Which pressure gives AlGaO3 (R3c) the minimum direct gap we want

So for AlGaO3 (R3c), we're looking for the pressure where the minimum direct gap comes out at 6.238 eV, within 0.020 eV. The runs are HSE06@PBE, done in GPAW. We didn't relax the structures in this step. They'd been relaxed with PBEsol before. Runs are possible at 0, 2.5, 5 and 10 GPa. That's the full list.

At 5 GPa, the result is 6.024 eV. That's our starting point. That's too low. One run doesn't tell us which way to go. So we try 10 GPa next. It gives 6.248 eV. Close enough to 6.238 eV. We can stop. Interpolating between runs, exactly 6.238 eV would come at roughly 9.78 GPa.